## Finding a crystal with a given effective hole mass among crystals that contain aluminium

The task is to find, among 12 crystals that contain aluminium, a crystal whose effective hole mass is 0.277 mₑ within 0.050 mₑ. We use PBEsol in Quantum ESPRESSO and calculate one candidate after the other. We start from the minimum direct gap of each candidate, which earlier calculations provide. The values are collected below.

```
candidate	structure	minimum direct gap (eV)
AlGa3SbP3	R3m	0.4
Al4SbAs3	Cm	1.0
Al4Sb3As	P-4m2	0.8
Al2GeSe	I-42d	1.3
Ga3AlN4	P-43m	2.3
CaZrAl2O6	P4/mmm	2.4
Al2Ga3As5	Imm2	0.9
Al2S3	Cc	2.8
Sc2AlInO6	R3	3.9
ScAl2InN4	R3m	2.4
Al2GaIn2P5	Cm	1.6
AlGa2B3N6	Cm	3.7
```

Earlier results tell us something useful here: among crystals that contain aluminium, the effective hole mass is mostly larger when the minimum direct gap is larger. The choice of candidates follows this trend.

1. Our first run is for Al2Ga3As5, which gives 0.137 mₑ.
2. The value is too low, so we choose Al4SbAs3, which has a larger minimum direct gap of 1.0 eV. The calculation gives 0.222 mₑ.
3. Since we are below the target, we move to a larger minimum direct gap and try Al2GaIn2P5, with a minimum direct gap of 1.6 eV. This gives 0.252 mₑ.

That is close enough to the target of 0.277 mₑ, so the search ends with this crystal after three runs.